We search 14 films that contain niobium for one with a surface energy of 2.71 J/m², within 0.10 J/m². Each candidate is calculated in turn with MACE-MPA-0 in MACE 0.3.16.

For each candidate the mean nearest-neighbour distance is already known from earlier calculations:

| candidate | crystal structure | film | mean nearest-neighbour distance (Å) |
|---|---|---|---|
| MgTaNbO6(100) | P-42_1m | 7.1 Å | 1.9327 |
| Sr2NbRuO6(100) | I4/m | 8.4 Å | 2.0676 |
| NbW2Mo3(100) | C2/m | 9.5 Å | 2.6801 |
| NbAs(110) | I4_1md | 8.5 Å | 2.5702 |
| Ta2NbGe6(001) | C222 | 13.6 Å | 2.6852 |
| NbW2Mo2(100) | C2/m | 19.6 Å | 2.7253 |
| TaNb3(110) | Fm-3m | 9.3 Å | 2.8416 |
| Ti2NbN3(10-10) | P-3m1 | 5.2 Å | 1.9743 |
| Ta2Nb2C3(11-20) | R3m | 6.2 Å | 2.0974 |
| ZrTiNbN3(010) | Imm2 | 4.4 Å | 2.1845 |
| NbO2(100) | C2/m | 18.4 Å | 1.9446 |
| ScNb2VB4(010) | Amm2 | 6.6 Å | 2.0473 |
| Nb2Mo3(100) | C2/m | 6.5 Å | 2.6058 |
| ZrNbC2(11-20) | R-3m | 8.0 Å | 2.1920 |

The choice is guided by a trend seen in earlier results for films that contain niobium: a larger mean nearest-neighbour distance mostly means a higher surface energy.

1. Our first choice is NbW2Mo2(100), with a result of 3.73 J/m².
2. This is too high, so we go to a crystal with a smaller mean nearest-neighbour distance: ZrNbC2(11-20), whose mean nearest-neighbour distance is 2.1920 Å. It gives 2.86 J/m².
3. From the last two results, a linear estimate suggests a mean nearest-neighbour distance of about 2.1001 Å. We take Ta2Nb2C3(11-20), the nearest remaining crystal at 2.0974 Å, and get 2.77 J/m².

The search ends here, since this crystal is the one sought.